**Candidates among crystals that contain silicon for a specified volume per atom**

The aim is to find, among 14 crystals that contain silicon, a crystal with a volume per atom of 11.39 Å³, to within 0.50 Å³. Each candidate is calculated in turn with PET-OMAD-S in UPET. The mean atomic mass is already known for each candidate, as listed below.

| candidate | structure | mean atomic mass (u) |
|---|---|---|
| Mg4Si3SnN8 | R3m | 26 |
| TiNb3Si2C6 | P3m1 | 38 |
| Ru3OsSi4 | Im-3m | 76 |
| NbW2Si6 | Fmmm | 70 |
| Ti3TaSi4 | Pm | 55 |
| SiGeSn2 | P2/c | 85 |
| TiVSi4 | Amm2 | 35 |
| Si4Ge5Pb | I-4m2 | 68 |
| LaTaSiGeO8 | I-4m2 | 46 |
| Si5Sn3 | Pm | 62 |
| Si7C5 | P3m1 | 21 |
| NbW2Si6 | C2/m | 70 |
| TiIrSi2 | P2_1/m | 74 |
| Fe2Si5 | P4/mmm | 36 |

Guide for the choice: in earlier results for crystals that contain silicon, crystals with a higher mean atomic mass have mostly had a larger volume per atom.

My first run is for SiGeSn2. The volume per atom is 27.64 Å³.

That is too high, so I turn to a crystal with a lower mean atomic mass: Mg4Si3SnN8, at 26 u. It gives 11.61 Å³.

That puts it within the tolerance of the target, so this is the crystal sought, found after two runs.